Target: a lattice parameter a of 4.1285 Å ± 0.0050 Å for ZnNiSn2 (P-3m1). Runs with PBEsol in VASP vary the pressure until the target is met. Runs are possible only at 0, 2.5, 5 and 7.5 GPa.

The first run, at 7.5 GPa, gives 4.0642 Å. Because pressure usually shortens the lattice parameters, a value that is too low calls for a step toward 2.5 GPa. That run yields 4.1264 Å. The value falls within the tolerance. No further run is needed.